Matching a wanted volume per atom among crystals of space group Cm that contain oxygen

The search covers 13 crystals of space group Cm that contain oxygen. The goal is a volume per atom of 13.121 Å³, within 0.100 Å³. One by one, candidates get a SevenNet-l3i5 calculation in SevenNet 0.13.0.

We already know the mean atomic mass of all candidates. Here it is.

```json
[
  {"candidate": "Al3BiO6", "mean atomic mass (u)": 39},
  {"candidate": "MgZn2O3", "mean atomic mass (u)": 34},
  {"candidate": "BaPb3S2O10", "mean atomic mass (u)": 61},
  {"candidate": "Al2Ga2GeO8", "mean atomic mass (u)": 30},
  {"candidate": "BaZr2PbO6", "mean atomic mass (u)": 62},
  {"candidate": "La2SiGeO7", "mean atomic mass (u)": 45},
  {"candidate": "MgZn2Cd2HgO6", "mean atomic mass (u)": 56},
  {"candidate": "LaScTi2O6", "mean atomic mass (u)": 38},
  {"candidate": "ScInO3", "mean atomic mass (u)": 42},
  {"candidate": "Y2SiGeO7", "mean atomic mass (u)": 36},
  {"candidate": "In2SiGeO7", "mean atomic mass (u)": 40},
  {"candidate": "Sc2SiGeO7", "mean atomic mass (u)": 28},
  {"candidate": "Hf2TiNbO8", "mean atomic mass (u)": 52}
]
```

A rule of thumb guides the next pick. In earlier results for crystals of space group Cm that contain oxygen, those with a higher mean atomic mass mostly have a larger volume per atom. We start with Al2Ga2GeO8. The result is 10.758 Å³. The result is below the target. We turn to a crystal with a higher mean atomic mass: La2SiGeO7, at 45 u. Its result is 15.588 Å³. That is too high. So the next crystal should have a lower mean atomic mass. We pick MgZn2O3, with 34 u. It gives 12.346 Å³. That falls short. Next is Al3BiO6, whose mean atomic mass is higher at 39 u. The calculation yields 12.164 Å³. The result for Al3BiO6 moved away from the target, against the rule of thumb. So the mean atomic mass is not all that counts. The search goes on. To bring the value up, we need a higher mean atomic mass. ScInO3 has 42 u and gives 13.064 Å³. That is close enough to 13.121 Å³. The search among the crystals ends here.